A crystal with a minimum direct gap of 2.1 eV, within 0.2 eV, was searched for among 9 crystals with the wurtzite structure. To this end, the minimum direct gap was computed with VASP 6.6.1, using LAK, for one candidate at a time. The crystal structures had been relaxed beforehand with r2SCAN. The candidates are listed below together with their known mean atomic mass.

| candidate | mean atomic mass (u) |
|---|---|
| AlN | 20 |
| CdS | 72 |
| AlAs | 51 |
| GaN | 42 |
| GaSb | 96 |
| CuF | 41 |
| AlSb | 74 |
| ZnTe | 96 |
| SiC | 20 |

Candidates were selected with the help of earlier results for crystals with the wurtzite structure, which show that a higher mean atomic mass mostly coincides with a smaller minimum direct gap.

1. A value of 2.7 eV was obtained for the first candidate, GaN.
2. The value being above the target, the next candidate was AlAs, which has a higher mean atomic mass (51 u). It gave 2.6 eV.
3. The result lay above the target. Accordingly, a candidate with a higher mean atomic mass was selected, namely CdS (72 u), which gave 2.0 eV.

This crystal is therefore the one that was sought, and the search was ended.